Exercise: at which pressure does the minimum direct gap of W2SeS3 (P3m1) reach 1.65 eV, within 0.01 eV? Calculations with r2SCAN in GPAW 26.7.0 answer this. All crystal structures had first been relaxed with PBE+D3(BJ). The search is restricted to 0, 1.5, 3 and 4.5 GPa, since no other settings can be run.

Run 1, at 0 GPa, gives 1.55 eV.

The first run, at an end of the range, falls short, so the remaining candidates all lie on one side of it. The next, 3 GPa, yields 1.65 eV. This matches 1.65 eV within the tolerance, which ends the search.